Task: find the thickness of a film with (110) faces at which the band gap of NaF (rock salt) reaches 4.967 eV, within 0.004 eV. Each run calculates the band gap with PBE+D3(BJ) in CP2K 2026.2. Structure relaxation was done separately, with PBEsol. Each run must use one of the following settings: 6.6, 9.8, 13.1 and 16.4 Å.

Starting at 6.6 Å, the result is 4.882 eV.

Result of the first run, at the edge of the range: too low. The search therefore moves to the only side left and runs 9.8 Å, obtaining 4.929 eV.

The direction was right but the step too short. Going further, to 13.1 Å, gives 4.950 eV.

Since the last step fell short, the next run goes on to 16.4 Å and gives 4.966 eV.

The result lies within the tolerance of the target, and the search stops after four runs.